Screening crystals of space group R3m that contain selenium for a specified density

A crystal with a density of 6.97 g/cm³, within 0.10 g/cm³, was sought among 10 crystals of space group R3m that contain selenium. The density was calculated for one candidate after another with PET-OMat-S+D3(BJ) in UPET 0.3.1. For each candidate, the mean atomic mass, which was known beforehand, is given in the following table.

<table>
<tr><th>candidate</th><th>mean atomic mass (u)</th></tr>
<tr><td>BiSbSe2S</td><td>104.15</td></tr>
<tr><td>MnBi2Te2Se2</td><td>126.58</td></tr>
<tr><td>ZnCdSe2</td><td>83.93</td></tr>
<tr><td>BiSbTeSe2</td><td>123.26</td></tr>
<tr><td>Zn4SeS3</td><td>54.58</td></tr>
<tr><td>InBiSe3</td><td>112.14</td></tr>
<tr><td>InSb3Te3Se3</td><td>109.98</td></tr>
<tr><td>Al4Se3S</td><td>47.11</td></tr>
<tr><td>TaCu3Se3S</td><td>80.07</td></tr>
<tr><td>GaSe</td><td>74.35</td></tr>
</table>

Earlier results for crystals of space group R3m that contain selenium show that those with a higher mean atomic mass mostly have a higher density, and this was used to guide the choice of candidates.

The first calculation was done for ZnCdSe2 and gave a density of 5.45 g/cm³.

To bring the result up, InBiSe3 was taken next, as its mean atomic mass of 112.14 u is higher. It gave 7.01 g/cm³.

After two runs, InBiSe3 was found to meet the target, with 7.01 g/cm³.